The goal is a density of 9.7 g/cm³, within 0.2 g/cm³, among 11 crystals that contain silicon. Each candidate is calculated in turn, using LDA in GPAW. The table below lists the mean atomic mass of each candidate, which is already known.

```json
[
  {"candidate": "TiTaSi4", "structure": "P2_1/m", "mean atomic mass (u)": 56.9},
  {"candidate": "NiSi2", "structure": "fluorite", "mean atomic mass (u)": 38.3},
  {"candidate": "Si3Ge8C", "structure": "Pm", "mean atomic mass (u)": 56.4},
  {"candidate": "ZrTiSi4", "structure": "C2/m", "mean atomic mass (u)": 41.9},
  {"candidate": "AuSiB", "structure": "P6_3/mmc", "mean atomic mass (u)": 78.6},
  {"candidate": "Si3Sn2Pb3", "structure": "P3m1", "mean atomic mass (u)": 117.9},
  {"candidate": "YTaSiGeO8", "structure": "I-4m2", "mean atomic mass (u)": 41.5},
  {"candidate": "ZrSiGe2O8", "structure": "Cmm2", "mean atomic mass (u)": 32.7},
  {"candidate": "HfTiW2Si4", "structure": "Pmm2", "mean atomic mass (u)": 88.3},
  {"candidate": "Pd2Pt2Si3Ge", "structure": "Pm", "mean atomic mass (u)": 95.0},
  {"candidate": "Si3Ge3Sn2", "structure": "P3m1", "mean atomic mass (u)": 67.4}
]
```

Guiding the search is a trend seen earlier in crystals that contain silicon, whose members with a higher mean atomic mass mostly show a higher density.

For NiSi2, the first candidate, the result is 5.0 g/cm³. Since the result falls short, the next pick has a higher mean atomic mass: Pd2Pt2Si3Ge at 95.0 u, yielding 10.7 g/cm³. A linear estimate based on the last two results gives a mean atomic mass of about 85.1 u. Of the remaining crystals, HfTiW2Si4 is closest at 88.3 u, and its result is 9.8 g/cm³. Here the search ends, since this is the crystal that was looked for.